We search 10 crystals that contain zirconium for one with a formation energy of −0.3676 eV/atom, give or take 0.0600 eV/atom, running PET-OMat-S in UPET 0.3.1 for one candidate at a time. For each candidate, the mean nearest-neighbour distance is already known from earlier calculations. The table collects these values.

\begin{tabular}{lrr}
\hline
candidate & structure & mean nearest-neighbour distance (Å) \\
\hline
ZrSi2Ge3 & P3m1 & 2.4588 \\
Zr3Hf2Ga & P-6m2 & 3.0646 \\
ZrAg & CsCl type & 2.9852 \\
Zr4Hf8Al3Ga & Fmm2 & 3.0283 \\
ZrNi7Si8 & Cmmm & 2.4245 \\
ZrHf2CN2 & P-3m1 & 2.2946 \\
ZrNb3Si4 & Pmmm & 2.6236 \\
ZrHfAl4C5 & R3m & 2.0904 \\
Mg2ZrHfS6 & R3 & 2.5303 \\
ZrSiS4 & R-3m & 2.4572 \\
\hline
\end{tabular}

For crystals that contain zirconium, earlier results link a larger mean nearest-neighbour distance to a higher formation energy in most cases. That guides which candidate comes next.

First candidate: Zr3Hf2Ga. Its formation energy comes out at −0.1089 eV/atom. Above target, so a smaller mean nearest-neighbour distance is next: Zr4Hf8Al3Ga (3.0283 Å) gives −0.1427 eV/atom. Too high. We pick ZrAg with a smaller mean nearest-neighbour distance of 2.9852 Å and obtain 0.0079 eV/atom. ZrAg goes the wrong way despite its mean nearest-neighbour distance. The mean nearest-neighbour distance alone does not decide the outcome, and the search goes on. Since the value is too high, we try ZrNb3Si4, which has a smaller mean nearest-neighbour distance (2.6236 Å). Result: −0.3684 eV/atom. The result meets the target of −0.3676 eV/atom, so this crystal is the answer.